This section concerns the share of In replaced by Al needed for the volume per atom of GaInSb2 (Cm) to reach 30.54 Å³, within a tolerance of 0.20 Å³. I ran MACE-MPA-0 calculations in MACE at successive settings. Calculations can be carried out only at the following settings: 0, 25, 50, 75 and 100 %.

I began at 50 % and obtained 31.28 Å³. The result is too high, but one point cannot show the direction of change, so I added a run at 0 %. This gave 32.82 Å³. The last two runs, joined by a straight line, point to about 74 %. At 75 %, the closest available setting, I obtained 30.54 Å³. This lies within the tolerance around the target of 30.54 Å³, so I ended the search after three runs.